Selection of a crystal from crystals that contain magnesium by its band gap

Using r2SCAN in VASP, we compute the band gap of 11 crystals that contain magnesium one by one until a candidate reaches 4.3 eV within 0.2 eV. The geometries stem from an earlier relaxation at the PBEsol level.

We list the known mean atomic mass of the candidates below.

| candidate | structure | mean atomic mass (u) |
|---|---|---|
| MgAlInO4 | R3m | 32.87 |
| MgZnAl3GaO8 | R3m | 26.31 |
| MgZnAl4O8 | F-43m | 23.26 |
| Mg2Fe3Co3C2 | P4mm | 41.70 |
| MgGaAgPt | F-43m | 99.24 |
| MgW | Cmmm | 104.07 |
| LiMg3Au2 | P-3m1 | 78.97 |
| BaMg2Si2 | I4/mmm | 48.42 |
| MgMoO4 | Cmcm | 30.71 |
| Mg2SnO4 | spinel | 33.05 |
| SrMg2Bi2 | P-3m1 | 110.84 |

The choice of candidates follows a trend seen in earlier results for crystals that contain magnesium. In these, a higher mean atomic mass usually comes with a smaller band gap.

For MgZnAl3GaO8, the first candidate, the calculation gives 4.6 eV. The value exceeds the target. We therefore choose MgMoO4, whose mean atomic mass is higher at 30.71 u, and obtain 4.3 eV. This makes it the crystal sought, and the search stops here.